The aim is to find the share of Zr replaced by Sc at which the Young's modulus of Zr6VTe2 (P-62m) reaches 85 GPa, within 2 GPa. Calculations with PET-MAD-S 1.6 in UPET are used to answer this. Only the settings 16.7, 66.7, 83.3 and 100 % were available for the runs.

Starting from 66.7 %, the first result is 95 GPa.
To learn which way the value moves, a second run is made at 83.3 %, since the result so far is too high. This run gives 90 GPa.
From the last two runs, a linear estimate puts the target at about 100 %. The closest setting available is 100 %, and there the result is 84 GPa.
The value is close enough to the target, and the search ends after three runs.